The aim is to find the shear strain between [0001] and [11-20] at which the mean nearest-neighbour distance of Sc2GaInO6 (R3) reaches 2.032 Å, within 0.001 Å. Calculations with MACE-MPA-0 in MACE are used. Calculations are available only at 0, +1.5, +3 and +4.5 %.

We start at 0 % and obtain 2.040 Å. With the value of the first run too high at the extreme setting, the search can proceed in one direction only. It continues with +1.5 %, giving 2.038 Å.

The change went the right way but fell short, so the next run is at +4.5 %, giving 2.032 Å. This satisfies the target within tolerance, and the search ends.